Finding the wanted band gap among crystals that contain silicon

The task is to find, among 8 crystals that contain silicon, a crystal with a band gap of 4.1 eV, to within 0.2 eV. Each candidate is calculated separately with AM05 in SIESTA 5.4.2. Before the calculations, each structure was relaxed using r2SCAN. For guidance we use the mean atomic mass, which is known for all candidates:

\begin{tabular}{lrr}
\hline
candidate & structure & mean atomic mass (u) \\
\hline
Ni5SiAs & P4/mmm & 56.64 \\
TiSiGeO6 & P2 & 27.18 \\
W3Si4 & I4/mmm & 94.84 \\
Si3Ge3N8 & R3 & 29.59 \\
SiGe3 & P2\_1/m & 61.49 \\
TiSi2GeO8 & P3m1 & 25.39 \\
Y2Si2O7 & C2/m & 31.45 \\
CoNi2Ru3Si3 & I-4m2 & 62.64 \\
\hline
\end{tabular}

Earlier results for crystals that contain silicon suggest a rule. Those with a higher mean atomic mass mostly show a smaller band gap, and this steers the choice.

Starting with Si3Ge3N8, we get 3.1 eV. Since the value is below the target, the next choice is TiSi2GeO8, whose mean atomic mass is lower at 25.39 u. The result is 4.4 eV. The last two results, joined by a straight line, point to a mean atomic mass near 26.36 u. Running TiSiGeO6, whose mean atomic mass of 27.18 u is the nearest among those left, gives 4.2 eV. This crystal meets the target of 4.1 eV, and the search stops here.